## Finding a suitable formation energy among crystals of space group P3m1 that contain iridium

We have 9 crystals of space group P3m1 that contain iridium and want one whose formation energy is 0.188 eV/atom, give or take 0.030 eV/atom. The formation energy is calculated with UPET at the PET-OMat-S level, one crystal at a time.

Before we begin, it helps to look at the mean nearest-neighbour distance of each candidate, known from earlier calculations.

| candidate | mean nearest-neighbour distance (Å) |
|---|---|
| CuAgIr | 2.666 |
| NiPd2IrSi2 | 2.403 |
| Al6CoIr3 | 2.502 |
| Al3CoIr4 | 2.561 |
| Ta3NbIr8 | 2.659 |
| NiPtIr2 | 2.628 |
| CuAg2Ir3 | 2.714 |
| CoNiIrSi6 | 2.337 |
| Al2RhIr | 2.533 |

Among crystals of space group P3m1 that contain iridium, a larger mean nearest-neighbour distance has mostly gone with a higher formation energy in earlier results, and this helps us decide what to try next.

Our first calculation is for CoNiIrSi6, and it gives -0.429 eV/atom. We are below the target, so we go to NiPtIr2, whose mean nearest-neighbour distance is larger at 2.628 Å. This gives 0.058 eV/atom. A linear estimate from the last two results suggests a mean nearest-neighbour distance of about 2.706 Å. Among those left, CuAg2Ir3 is nearest at 2.714 Å. Its result is 0.198 eV/atom. This is close enough, so this crystal is our answer after three runs.